The question is which of 12 films with (001) faces that contain silicon reaches a work function of 4.692 eV within 0.030 eV. Each candidate gets its own PBE calculation in Quantum ESPRESSO 7.5. Earlier calculations give the following mean nearest-neighbour distance for the candidates:

```
candidate      crystal structure                     film  mean nearest-neighbour distance (Å)
SrPtSi(001)                P2_13                   13.1 Å                               2.6012
Ta2WSi6(001)                   –  13 Å, Ta at the surface                               2.5493
CoNi2Si6(001)               Immm                   22.9 Å                               2.3182
CoMoSi(001)                 Pnma                   10.4 Å                               2.3551
PdSi(001)                  P2_13                    7.3 Å                               2.4773
NbPdSi(001)                 Pnma                    7.5 Å                               2.5316
PtIrSi2(001)              P2_1/m                   18.3 Å                               2.4126
Pd2SiGe(001)              P2_1/m                   18.9 Å                               2.4691
CoPdSi2(001)                P2_1                    9.3 Å                               2.3477
HfMoSi(001)                 Pnma                   16.4 Å                               2.5857
WSiGe(001)                  Cmcm                   11.6 Å                               2.5715
Ni3SiGe2(001)                  –   9 Å, Si at the surface                               2.3172
```

In earlier results for films with (001) faces that contain silicon, the mean nearest-neighbour distance and the work function mostly move in opposite directions, with a larger mean nearest-neighbour distance usually meaning a smaller work function. This guides my choice.

1. For NbPdSi(001), the first candidate, I get 4.249 eV.
2. That is too low, so I take a crystal with a smaller mean nearest-neighbour distance: PtIrSi2(001), with 2.4126 Å. It gives 4.710 eV.

The result is close enough to 4.692 eV, which makes this the crystal I was after.